Here the strain along [1-100] under uniaxial stress serves as the setting to be tuned. The goal is a density of 9.860 g/cm³ for Co2AgPd (P-6m2), within 0.005 g/cm³, as calculated with MACE-MPA-0 in MACE. Runs could be carried out at -1.6, -0.8, 0, +0.8 and +1.6 % and at no other setting.

Starting at 0 %, the calculation returns 9.809 g/cm³. It is known that stretching a crystal usually lowers its density. With the current value too low, this fixes the side on which the next setting lies. The run at −1.6 % gave 9.859 g/cm³. With this result, the target of 9.860 g/cm³ is met within the tolerance. The search is complete.